Step by step: matching a target volume per atom among crystals of space group R3m

Which of these 12 crystals of space group R3m has a volume per atom of 19.54 Å³, to within 0.80 Å³? To find out, we calculate the volume per atom for one candidate at a time, using SevenNet-l3i5 in SevenNet 0.13.0. For each candidate, the mean atomic mass is already available. The table below lists it.

| candidate | mean atomic mass (u) |
|---|---|
| TaVSiC | 68.00 |
| SnPbTeSe | 133.12 |
| Si12SnPbC2 | 42.93 |
| NbSiC2 | 36.25 |
| ZrHfAl4C5 | 39.79 |
| HgPbSeS | 129.71 |
| Nb2AlCo7Mo3 | 70.24 |
| HfSi2N4 | 41.53 |
| Cu2PtIr | 128.60 |
| GaIn4As5 | 90.36 |
| Cd2TeSe | 107.85 |
| Al3InSb3As | 79.50 |

Let us use what is already known about crystals of space group R3m. For these crystals, earlier results show that a higher mean atomic mass mostly comes with a larger volume per atom, and this helps us decide which candidate to try. The first candidate is HgPbSeS. Its volume per atom comes out as 25.65 Å³. To bring the value down, a crystal with a lower mean atomic mass is needed. Cd2TeSe, with a mean atomic mass of 107.85 u, gives 33.11 Å³. Here the rule of thumb fails: Cd2TeSe takes us away from the target. The mean atomic mass is a useful guide, but not the only thing that counts. We go on to the next step. Since the value exceeds the target, the next candidate should have a lower mean atomic mass. The calculation for Si12SnPbC2, whose mean atomic mass is 42.93 u, gives 19.47 Å³. That is within the tolerance, which means we have found the crystal we wanted.